Among 11 films that contain selenium, which one has an ionisation energy of 5.871 eV to within 0.070 eV? We calculate the ionisation energy with revTPSS in VASP, taking one candidate at a time. Before these calculations, the structures were relaxed with a different method, PBEsol. The table below lists the band gap of each candidate, as known from earlier calculations.

```
candidate,crystal structure,film,band gap (eV)
SnPbSeS(11-20),R3m,6.3 Å,0.33
Zn5Se3O2(110),–,"10 Å, O at the surface",0.60
ZnBe3Cd2Te3Se3(10-10),P31m,6.1 Å,2.17
LiInSe2(110),I-42d,6.3 Å,2.08
Hg2SeS(11-20),P3m1,8.5 Å,0.98
Zn2SeS(110),–,"8 Å, S at the surface",2.17
Hg5Te3Se2(110),–,"12 Å, Se at the surface",0.33
Zn3Cd2Se2S3(11-20),R3m,4.0 Å,2.68
LaCuSeO(100),P4/nmm,8.0 Å,1.48
GePbSeS(100),Pmn2_1,8.1 Å,0.98
Sc2GeTe2Se2(100),Imm2,8.4 Å,0.42
```

We know from earlier results that, within films that contain selenium, a larger band gap usually comes with a higher ionisation energy, and we let this guide the choice. For SnPbSeS(11-20), the first candidate, the calculation yields 4.190 eV. This is too low, so the next candidate should have a larger band gap. We take Zn2SeS(110), with a band gap of 2.17 eV, and obtain 5.853 eV. With this value inside the tolerance, the search is complete after two runs, and this crystal is the one sought.